Determination of the strain along [001] under uniaxial stress required for a target isotopically pure lattice thermal conductivity at 300 K in MgO (rock salt)

The strain along [001] under uniaxial stress at which the isotopically pure lattice thermal conductivity at 300 K of MgO (rock salt) reaches 60.47 W/(m K), within 0.60 W/(m K), was determined from PBEsol calculations performed with VASP. Only the settings -1.6, -0.8, 0, +0.8 and +1.6 % could be sampled in the calculations.

At 0 %, a value of 63.95 W/(m K) was obtained.

As the result exceeded the target and one run does not indicate the direction, a second calculation was performed at +0.8 %, yielding 60.51 W/(m K). With this value, the target is reproduced within the tolerance, and the search was terminated.